At which biaxial strain in the (010) plane does the strain normal to the plane of CuAsS (Pnma) reach -0.731 %, within 0.080 %? Calculations with r2SCAN in VASP answer this. Only the settings -1, -0.5, +0.5 and +1 % are available for runs.

A first run is made at +0.5 %. It gives -0.373 %. It is known that a crystal that is stretched in a plane usually gets thinner across it. As the value obtained so far is too high, the search moves to +1 %, and the result there is -0.782 %. This meets the target of -0.731 % within the tolerance, and no further runs are needed.